The search looked for a mean nearest-neighbour distance of 3.636 Å, within 0.020 Å, among 8 crystals that contain neodymium. Each candidate was calculated in turn in MACE 0.3.16 at the MACE-MPA-0 level.

For all candidates, the mean atomic mass was known beforehand:

| candidate | structure | mean atomic mass (u) |
|---|---|---|
| CsNdO2 | I4_1/amd | 77.29 |
| NdGdV2O6 | P4/mmm | 49.94 |
| NdFeSi | P4/nmm | 76.06 |
| NdBrO | P4/nmm | 80.05 |
| Sr2NdIn | Heusler | 108.58 |
| LaNdO3 | P3m1 | 66.23 |
| Nd2TiZnO6 | P4/mmm | 49.77 |
| NdAl4Co | Pmma | 51.85 |

Earlier results for crystals that contain neodymium showed that those with a higher mean atomic mass mostly had a larger mean nearest-neighbour distance, and this guided the choice of candidates.

1. First, NdGdV2O6 was taken, giving a mean nearest-neighbour distance of 2.124 Å.
2. A candidate with a higher mean atomic mass was needed because the result was too low. Sr2NdIn, with 108.58 u, gave 3.622 Å.

The search ended here, since this was the crystal that had been sought.